# Finding the pressure that gives SiGeSn2 (P3m1) a wanted lattice parameter c

Our aim is to tune the pressure until the lattice parameter c of SiGeSn2 (P3m1) equals 7.0229 Å within 0.0090 Å, with every step computed using PBE in CP2K. The calculations, however, can only be carried out at 0, 1.5, 3 and 4.5 GPa, and at no other settings.

The search opens with a run at 0 GPa, and the result is 7.1446 Å. The result up to this point is too high. It is known that pressure usually shortens the lattice parameters, so the setting has to be shifted accordingly, and with 1.5 GPa the calculation gives 7.0783 Å. The linear estimate based on the two most recent runs is about 2.8 GPa. Since 3 GPa is the nearest setting available, we calculate there and find 7.0178 Å. That is within the tolerance around the target of 7.0229 Å, which brings the search to an end.